The aim is to find the pressure that brings the minimum direct gap of MgZnAl4O8 (F-43m) to 4.562 eV, within 0.040 eV. Each run is a PBE calculation in Quantum ESPRESSO. For reference, the available settings are 0, 5, 10 and 20 GPa, and no others.

The search starts at 0 GPa, with a result of 4.331 eV.

Since the first run already used the outermost setting and fell short, only one side of the range is left to try. With 10 GPa, the value comes out at 4.724 eV.

A linear estimate from the last two runs puts the target near 5.9 GPa. The closest setting that can be used is 5 GPa, and it gives 4.536 eV.

The result meets the target within the tolerance, which ends the search after three runs.